For BN (wurtzite), the strain along [11-20] under uniaxial stress is sought that brings the volume per atom to 5.942 Å³, within 0.008 Å³, using PBE calculations in Quantum ESPRESSO 7.5. The accessible settings are limited to -2.4, -1.6, -0.8 and 0 %.

At -1.6 %, the first run yields 5.889 Å³.

It is known that stretching a crystal usually gives it more volume. The value so far is too low, so the search continues with 0 %, which yields 5.967 Å³.

A straight line through the two latest results meets the target near -0.51 %, so the next run uses -0.8 % and gives 5.928 Å³.

No setting meets the tolerance. The results for -0.8 % and 0 % bracket the target of 5.942 Å³, but neither lies within tolerance. The closest is -0.8 %, at 5.928 Å³. A straight line between the two results reaches 5.942 Å³ at about -0.51 %.